Going through crystals of space group P-4m2 to match an effective hole mass

The goal is to find, among 8 crystals of space group P-4m2, one with an effective hole mass of 2.44 mₑ to within 0.06 mₑ. We compute the effective hole mass candidate by candidate, using r2SCAN in VASP. Before any of these calculations, the crystal structures had been relaxed with PBEsol, which is another method.

Here is the band gap for every candidate, taken from earlier calculations:

```
candidate      band gap (eV)
Zr2HfGeO8                1.5
YNbO4                    2.1
Li4Ti2SiPbO10            2.3
ScTaO4                   3.0
Lu2TaNbSi4O16            3.3
AlGa3Sb2As2              0.8
Cs2Ge2I3Cl3              0.5
YGaN2                    0.8
```

Earlier results for crystals of space group P-4m2 show that those with a larger band gap mostly have a larger effective hole mass, so we use that to choose.

Our first calculation is for Cs2Ge2I3Cl3, which comes to 0.05 mₑ. The result lies below the target. The next candidate therefore has a larger band gap, namely Lu2TaNbSi4O16 at 3.3 eV, and gives 2.46 mₑ. Here we have it: this crystal is the one we wanted.